We searched for the biaxial strain in the (11-20) plane that brings the density of ScAuSe2 (P3m1) to 6.588 g/cm³ within 0.010 g/cm³, using PBEsol in VASP. The possible settings are -1.2, 0, +1.2 and +2.4 %, and no others.

At 0 %, the starting value is 6.762 g/cm³. The value so far is too high. Since stretching a crystal usually lowers its density, the next setting is +2.4 %, which gives 6.586 g/cm³. That is within tolerance, so no further run is needed. The search took two runs.